# Search among crystals that contain selenium for a target minimum direct gap

A crystal with a minimum direct gap of 0.67 eV, within 0.06 eV, is sought among 9 crystals that contain selenium. One candidate at a time is calculated with LDA (VWN) in FLEUR MaX-R8.1. Structure relaxation had been done separately with r2SCAN+D3(BJ).

The candidates and their known mean atomic masses are listed below.

```
candidate        mean atomic mass (u)
Al2SeS (P-3m1)                   41.2
SiSe2 (Ibam)                     62.0
MoSeS (P-3m1)                    69.0
HfSeS (P3m1)                     96.5
ZnSe (wurtzite)                  72.2
InSe (P6_3/mmc)                  96.9
GaInTeSe (R3m)                   97.8
As2Se3 (Pnma)                    77.4
SnSeS (P6_3mc)                   76.6
```

We rely on a trend found in earlier results for crystals that contain selenium. A higher mean atomic mass there mostly comes with a smaller minimum direct gap. This trend informs which candidate to try. The first calculation, for InSe, gives 0.22 eV. The value lies below the target. The next choice is As2Se3, with a lower mean atomic mass of 77.4 u. It gives 0.68 eV. This crystal meets the target within the tolerance. The search is complete.